Which of 9 films with (11-20) faces that contain antimony has an ionisation energy of 5.61 eV, within 0.03 eV? We calculated the ionisation energy one candidate at a time with PBE0@PBE in GPAW 26.7.0. We took structures that had already been relaxed with PBEsol. Earlier calculations give the band gap of each candidate, listed below.

```
candidate            crystal structure                    film  band gap (eV)
Ga5In3Sb2N10(11-20)                  –  8 Å, Sb at the surface          2.952
InBSbP(11-20)                     P3m1                   3.9 Å          2.116
AlSb(11-20)                   wurtzite                  10.9 Å          2.243
AlGaSbP(11-20)                     R3m                   4.1 Å          3.006
Al2SbAs(11-20)                    P3m1                   6.3 Å          1.770
AlIn2Sb3(11-20)                   P3m1                   6.8 Å          1.214
Al2B3SbN6(11-20)                     –  9 Å, Sb at the surface          4.965
AlGaSbAs(11-20)                    R3m                   8.3 Å          1.987
NaSbTe2(11-20)                    R-3m                   6.5 Å          1.096
```

Among films with (11-20) faces that contain antimony, a larger band gap has mostly gone with a higher ionisation energy in earlier results, and this guides which candidate to try.

A first calculation for AlGaSbAs(11-20) yields an ionisation energy of 5.54 eV. Too low, so a larger band gap was needed next. AlSb(11-20), with a band gap of 2.243 eV, yields 5.63 eV. This lies within the tolerance around the target of 5.61 eV, so this crystal is the one sought, found after two runs.